Target: a band gap of 0.209 eV for Mn2SeS (P-6m2), within 0.020 eV. The setting varied is strain along [1-100] under uniaxial stress, and the band gap is calculated with LAK using VASP. Prior to the calculations, each structure was relaxed with PBEsol. Runs are available only at -2, -1, 0, +1 and +2 %.

A first calculation at -1 % returns 0.317 eV.

Too high. With only one point the direction is unclear, so -2 % was tried next, giving 0.198 eV. The result meets the target (0.209 eV) within tolerance. Search complete.